Among 12 crystals of space group Cc, one with a band gap of 2.02 eV is wanted. Results within 0.10 eV count as a match. The band gap comes from r2SCAN calculations in GPAW, done for one candidate after another. Before these calculations, all structures were relaxed with PBE. The following table gives the mean atomic mass of each candidate, which is already known.

<table>
<tr><th>candidate</th><th>mean atomic mass (u)</th></tr>
<tr><td>GaIn2N3</td><td>56.90</td></tr>
<tr><td>SiGeN2O</td><td>28.95</td></tr>
<tr><td>LiAsSe2</td><td>59.95</td></tr>
<tr><td>PdPtSi2</td><td>89.42</td></tr>
<tr><td>ScAl3N4</td><td>22.74</td></tr>
<tr><td>AlGa2N3</td><td>34.74</td></tr>
<tr><td>AlGaInP3</td><td>50.74</td></tr>
<tr><td>ZrSiN2O</td><td>32.66</td></tr>
<tr><td>GaIn2P3</td><td>65.38</td></tr>
<tr><td>AlGaInN3</td><td>42.26</td></tr>
<tr><td>Cu3I2Br</td><td>87.39</td></tr>
<tr><td>LiPSe2</td><td>48.96</td></tr>
</table>

We use a trend to guide the search. For crystals of space group Cc, earlier results link a higher mean atomic mass to a smaller band gap in most cases.

The first crystal to be calculated is ZrSiN2O. It gives 3.76 eV. The value lies above the target. A crystal with a higher mean atomic mass is therefore next. This is GaIn2N3, at 56.90 u. The result is 0.50 eV. From the last two results, a straight line points to a mean atomic mass near 45.60 u. Among those left, AlGaInN3 has the closest value, 42.26 u. The calculation gives 2.02 eV. The result lies within the tolerance. This crystal is the answer, found after three runs.